# Solution: choosing the strain along [111] under uniaxial stress that gives MnAl (CsCl type) its wanted transverse strain

Problem: at which strain along [111] under uniaxial stress does the transverse strain of MnAl (CsCl type) reach 0.404 %, within 0.040 %? Calculations with TM in VASP answer this. At settings other than -1.5, -0.75, +0.75 and +1.5 %, no runs are possible.

Starting at +1.5 %, the result is -0.345 %. Here the value is too low. It is known that a crystal that is stretched in one direction usually shrinks across it, so -0.75 % is chosen next. The run gives 0.165 %. By a linear estimate from the last two runs, the target lies near -1.80 %. The closest setting available, -1.5 %, gives 0.407 %. That result is close enough to the target of 0.404 %, and the search stops after three runs.